The task: find, among 12 crystals that contain boron, a crystal whose elastic constant C33 equals 130.97 GPa to within 10.00 GPa. PET-MAD-S 1.6 calculations in UPET handle one candidate at a time. For each candidate, the table gives the mean nearest-neighbour distance known from earlier calculations.

```
candidate         mean nearest-neighbour distance (Å)
NbVBC (P3m1)                                    1.968
MoB2 (P6/mmm)                                   1.967
TiNbB (P3m1)                                    2.228
In5BN6 (P31m)                                   1.908
GaBN2 (P3m1)                                    1.654
Al5In2BN8 (P3m1)                                1.852
Al2GaB2P5 (R3m)                                 2.131
Al2In2BAs5 (R3m)                                2.382
Sc2BN3 (I4/mmm)                                 1.654
InBSbN (R3m)                                    1.884
GaBAsN (R3m)                                    1.794
ScAl2BSb4 (P3m1)                                2.549
```

Earlier results for crystals that contain boron show that those with a larger mean nearest-neighbour distance mostly have a lower elastic constant C33. We use this to guide the choice.

First we compute GaBN2 and find an elastic constant C33 of 700.56 GPa.

That is too high, so we take a crystal with a larger mean nearest-neighbour distance: ScAl2BSb4, with 2.549 Å. It gives 131.30 GPa.

The result satisfies the target 130.97 GPa, so the search ends here. It takes two runs.